# Searching crystals of space group P-3m1 for a wanted minimum direct gap

I looked for a minimum direct gap of 1.067 eV, within 0.070 eV, among 15 crystals of space group P-3m1. Each candidate was calculated in turn, using LDA (VWN) in FLEUR. I didn't relax the structures with the method used here. They had been relaxed with PBEsol beforehand.

For guidance I used the mean atomic mass, which is known for all of them:

| candidate | mean atomic mass (u) |
|---|---|
| Li2AuCl3 | 52.9 |
| Sc2AlN3 | 26.5 |
| LuYO3 | 62.4 |
| AlInCu2O4 | 41.6 |
| MgPb2SeS2 | 97.0 |
| ScGaCu2O4 | 38.2 |
| GaIn2N3 | 56.9 |
| YGa2InO6 | 43.9 |
| CaZn2P2 | 46.6 |
| Sc2InN3 | 41.1 |
| Sc2GaN3 | 33.6 |
| Mg2HgO3 | 49.5 |
| In2AuCl3 | 88.8 |
| Pb3TeSe2 | 151.2 |
| SiGe2 | 57.8 |

Earlier results for crystals of space group P-3m1 show that those with a higher mean atomic mass mostly have a smaller minimum direct gap. I used that to pick the next candidate.

The first run was for Li2AuCl3. It gave a minimum direct gap of 1.778 eV. That is too high, so I picked a crystal with a higher mean atomic mass: In2AuCl3, at 88.8 u. It gave 1.134 eV. That matches 1.067 eV within the tolerance. This is the one. It took two runs.